**Picking a crystal with a set effective hole mass from crystals of two elements**

The question is which of 10 crystals of two elements has an effective hole mass of 1.061 mₑ, within 0.050 mₑ. The effective hole mass is calculated with PBE in FLEUR, one candidate at a time. The crystal structures had been relaxed with PBEsol before these calculations.

The table below lists the band gap of each candidate, as known from earlier calculations.

<table>
<tr><th>candidate</th><th>structure</th><th>band gap (eV)</th></tr>
<tr><td>ZrO2</td><td>fluorite</td><td>3.4</td></tr>
<tr><td>HfO2</td><td>fluorite</td><td>3.8</td></tr>
<tr><td>Si5Sn3</td><td>P-43m</td><td>0.5</td></tr>
<tr><td>MgO</td><td>rock salt</td><td>4.7</td></tr>
<tr><td>NaCl</td><td>rock salt</td><td>5.2</td></tr>
<tr><td>TiO2</td><td>fluorite</td><td>1.1</td></tr>
<tr><td>PbCl2</td><td>fluorite</td><td>3.4</td></tr>
<tr><td>Li3Sb</td><td>P6_3/mmc</td><td>0.5</td></tr>
<tr><td>ZrO2</td><td>rutile</td><td>3.7</td></tr>
<tr><td>Si3Ge</td><td>P3m1</td><td>0.4</td></tr>
</table>

Earlier results for crystals of two elements show that those with a larger band gap mostly have a larger effective hole mass, which helps guide the choice.

Starting with Si5Sn3, the result is 0.156 mₑ. With the last result too low, HfO2 follows (band gap 3.8 eV, which is larger), and it gives 0.720 mₑ. Since the result is below the target, I picked NaCl, with a larger band gap of 5.2 eV, and got 1.291 mₑ. Drawing a straight line through the last two points, the target sits near a band gap of 4.6 eV. The closest remaining candidate is MgO at 4.7 eV, which gives 0.859 mₑ. So the search ends without a match. Going by the results so far and the rule that guided the search, the crystal we want should have a band gap between 4.7 eV and 5.2 eV, but none of the untried candidates lies in that window. The closest I got was MgO, at 0.859 mₑ.